### Finding a crystal with a given band gap among crystals of space group Immm that contain nitrogen

We search 9 crystals of space group Immm that contain nitrogen for one with a band gap of 1.2 eV, within 0.1 eV, computing candidates one by one with LDA in CP2K 2026.2. Structural relaxation was done separately, with PBE. The candidates and their known mean atomic masses are as follows.

```json
[
  {"candidate": "Y2AlN3", "mean atomic mass (u)": 41.1},
  {"candidate": "ZrTi2N3", "mean atomic mass (u)": 38.2},
  {"candidate": "Y2InN3", "mean atomic mass (u)": 55.8},
  {"candidate": "Sc3Al2N5", "mean atomic mass (u)": 25.9},
  {"candidate": "Ti5CN4", "mean atomic mass (u)": 30.7},
  {"candidate": "Sc2GaN3", "mean atomic mass (u)": 33.6},
  {"candidate": "Sc2InN3", "mean atomic mass (u)": 41.1},
  {"candidate": "YSc4N5", "mean atomic mass (u)": 33.9},
  {"candidate": "Sc2AlN3", "mean atomic mass (u)": 26.5}
]
```

Guiding the search is a trend seen earlier in crystals of space group Immm that contain nitrogen, whose members with a higher mean atomic mass mostly show a larger band gap.

1. A first run on Ti5CN4 yields 0.0 eV.
2. With the result too low, we turn to Y2InN3, which has a higher mean atomic mass (55.8 u). Result: 1.1 eV.

Here the search ends, since this is the crystal that was looked for.